## Finding the biaxial strain in the (001) plane for a set mean nearest-neighbour distance in ZnSe (zinc blende)

Runs with Stillinger-Weber in LAMMPS determine the biaxial strain in the (001) plane at which ZnSe (zinc blende) has a mean nearest-neighbour distance of 2.449 Å, within 0.001 Å. Runs are possible at -1.5, -0.75, 0, +0.75 and +1.5 % only.

The search begins at 0 %, which yields 2.455 Å. So far the result is too high, and stretching a crystal usually moves its atoms apart. The next run therefore uses -1.5 % and yields 2.443 Å. A straight line through the last two runs reaches the target at about -0.75 %. The nearest available setting is -0.75 %, and it gives 2.449 Å. This lies within the tolerance, so the search stops here.